A target estimated Vickers hardness and where to find it among crystals that contain tin

We want a crystal with an estimated Vickers hardness of 10.22 GPa, give or take 0.50 GPa, from a set of 13 crystals that contain tin. Each candidate gets its own MACE-MPA-0 calculation in MACE. For reference, the table below gives the volume per atom of the candidates, taken from earlier calculations.

| candidate | volume per atom (Å³) |
|---|---|
| Si3GeSnC5 (C222_1) | 11.939 |
| Si3GeSnC3 (Pmm2) | 14.150 |
| Si5SnC6 (P31m) | 11.424 |
| Si3Sn (P-4m2) | 23.977 |
| Si2GeSn3N8 (Pm) | 13.826 |
| GeSn (zinc blende) | 28.480 |
| Ge5Sn2C (P3m1) | 23.340 |
| Si18GeSn (Cm) | 21.264 |
| Si5Ge3Sn2 (R3m) | 23.877 |
| Si5Ge2Sn2C (Cm) | 21.223 |
| Ge9Sn (Imm2) | 24.416 |
| SiSn (zinc blende) | 27.290 |
| Ge2SnN4 (I-42d) | 12.906 |

In earlier results for crystals that contain tin, the estimated Vickers hardness was mostly lower where the volume per atom was larger. This helps decide which candidate to try.

1. The search opens with Ge9Sn, whose estimated Vickers hardness is 5.38 GPa.
2. The last result sits below the target. Next comes Si5Ge2Sn2C, with its smaller volume per atom of 21.223 Å³, and it gives 4.70 GPa.
3. The rule of thumb fails for Si5Ge2Sn2C, whose result moved away from the target. The volume per atom is clearly not the whole story. Since the result is too low, we turn to Si3GeSnC3, which has a smaller volume per atom (14.150 Å³). It gives 9.22 GPa.
4. The linear estimate is a volume per atom of about 12.585 Å³. Ge2SnN4, whose volume per atom is 12.906 Å³, comes nearest and gives 9.95 GPa.

This is the crystal we were looking for, so the search stops here.